**What biaxial strain in the (100) plane gives Si3Ge3N8 (Cc) the density we are after**

Our target is a density of 4.251 g/cm³ for Si3Ge3N8 (Cc), within 0.008 g/cm³, and the setting to vary is the biaxial strain in the (100) plane. Each run is a PBE calculation in the unnamed code. Only certain settings are open to the calculations here, namely -1, 0, +1 and +2 %.

The first run, at +2 %, gives 4.085 g/cm³. So far the value is too low. Since stretching a crystal usually lowers its density, the next setting to try is +1 %, which gives 4.140 g/cm³.

Drawing a straight line through the two most recent results puts the target near −1.0 %. We run at −1 %, the closest setting on offer, and get 4.253 g/cm³. The result is within the tolerance, so the search finishes after three runs.

For reference, all the runs are gathered in the table that follows, in the order they were made.

| strain (%) | density (g/cm³) |
|---|---|
| 2 | 4.085 |
| 1 | 4.140 |
| −1 | 4.253 |